### A target density of states near the Fermi level among crystals of space group Pm-3m that contain carbon

Among 8 crystals of space group Pm-3m that contain carbon, one with a density of states near the Fermi level of 0.94 states/eV per atom is sought, within 0.02 states/eV per atom. The candidates are calculated one by one with PBE in Quantum ESPRESSO. The crystal structures were relaxed with PBEsol before these calculations. Below is the mean atomic mass of each candidate, known before the search.

```
candidate  mean atomic mass (u)
HfTa3C4                      96
AlFe3C                       41
Ta3WC4                       97
Zr4CN3                       52
In4CN3                       64
Cr4CN3                       33
TiTa3C4                      80
Hf4CN3                       96
```

Candidates are chosen with one trend in mind. In earlier results for crystals of space group Pm-3m that contain carbon, those with a higher mean atomic mass mostly show a lower density of states near the Fermi level.

The first crystal tried is Ta3WC4, with a density of states near the Fermi level of 0.35 states/eV per atom.

This is too low. So a crystal with a lower mean atomic mass is next: AlFe3C, with 41 u. It gives 0.94 states/eV per atom.

This crystal reaches 0.94 states/eV per atom within the tolerance. The search stops here.